Find one of 12 crystals of space group Cmmm whose bulk modulus is 249.62 GPa, within 9.00 GPa. You compute the candidates one after another using PET-MAD-S 1.6 in UPET.

Previous calculations supply the volume per atom of all candidates, listed below.

| candidate | volume per atom (Å³) |
|---|---|
| Mo4C3 | 11.090 |
| HfTiCu2Ge2 | 15.184 |
| TaNb3W4 | 16.992 |
| Ti2NbMoN4 | 9.960 |
| TiSi | 14.518 |
| Al7Ir | 14.858 |
| BiVO4 | 12.774 |
| W2MoO9 | 14.898 |
| NaAsF4 | 14.069 |
| W3S7O2 | 24.264 |
| Li3SbTe4 | 25.564 |
| WMo | 15.890 |

We pick candidates with a simple rule that holds for crystals of space group Cmmm: a larger volume per atom usually comes with a lower bulk modulus. Mo4C3 comes first, with a bulk modulus of 304.01 GPa. Since the value exceeds the target, NaAsF4 comes next, with a larger volume per atom of 14.069 Å³. It gives 49.31 GPa. A linear estimate from the last two results points to a volume per atom near 11.726 Å³. The closest remaining candidate is BiVO4 (12.774 Å³), which yields 156.63 GPa. None of the untried candidates has a volume per atom between 11.090 Å³ and 12.774 Å³, the range that the results and the search rule point to. The search therefore ends without a match after three runs. The closest value comes from Mo4C3: 304.01 GPa.